## WMoSe3S (P3m1): volume per atom against biaxial strain in the (0001) plane

Question: at which biaxial strain in the (0001) plane does the volume per atom of WMoSe3S (P3m1) reach 19.793 Å³, within 0.050 Å³? We answer this with PET-MAD-S 1.6+D3(BJ) calculations in UPET 0.3.1. Runs are only possible at -2.25, -1.5, -0.75 and 0 %.

The search begins at -0.75 %, with a result of 19.675 Å³.

So far the result is too low. From physics, stretching a crystal usually gives it more volume. The next setting is chosen on the side this points to. 0 % gives 19.920 Å³.

The search ends without a match. The target, 19.793 Å³, falls between the results for the neighbouring settings -0.75 % and 0 %. Both miss it by more than the tolerance. -0.75 % comes closest, at 19.675 Å³. Interpolating linearly gives about -0.39 %.